Question: at what biaxial strain in the (0001) plane is the band gap of MoS2 (P6_3/mmc) equal to 2.00 eV, within 0.02 eV? Method: non-SCC DFTB+LJ calculations with DFTB+ 25.1. Before these calculations, the structures had been relaxed with a different method, PBE+D3(BJ). Keep in mind that runs can be done at -1.5, -1, -0.5 and 0 % and nowhere in between.

A first run at 0 % gives 1.86 eV. The first result, taken at an end of the range, was too low. That leaves settings on one side only, so we go on with -1 %, which yields 2.15 eV.

A straight line through the last two runs reaches the target at about -0.48 %. The nearest available setting is -0.5 %, which gives 2.00 eV. This is within the tolerance, so the search stops here.